## Crystals of space group Pmm2 with a prescribed mean nearest-neighbour distance

Which of 9 crystals of space group Pmm2 reaches a mean nearest-neighbour distance of 2.547 Å, within 0.020 Å? Each candidate is calculated in turn with rev-vdW-DF2 in VASP 6.6.1.

The table gives the known mean atomic mass of each candidate.

| candidate | mean atomic mass (u) |
|---|---|
| VWMo2Te8 | 120.6 |
| NbReW2Se8 | 106.5 |
| Nb2ReMoS8 | 60.4 |
| Mn2SeI2O | 76.4 |
| Cu2GeSnO6 | 41.4 |
| VCuTeSe | 80.3 |
| CoBiSO2 | 66.4 |
| FeCuTeSe | 81.5 |
| MgSnO2 | 43.8 |

Among crystals of space group Pmm2, a higher mean atomic mass has mostly come with a larger mean nearest-neighbour distance in earlier results, which guides the selection.

For CoBiSO2, the first candidate, the mean nearest-neighbour distance comes out as 2.053 Å.

This result is too low, so a crystal with a higher mean atomic mass is taken next: VWMo2Te8, with a mean atomic mass of 120.6 u. It gives 2.712 Å.

The last two results, joined by a straight line, point to a mean atomic mass of about 107.0 u. Of the remaining crystals, NbReW2Se8, with 106.5 u, is closest and gives 2.543 Å.

The result meets the target of 2.547 Å within the tolerance, so this is the crystal sought.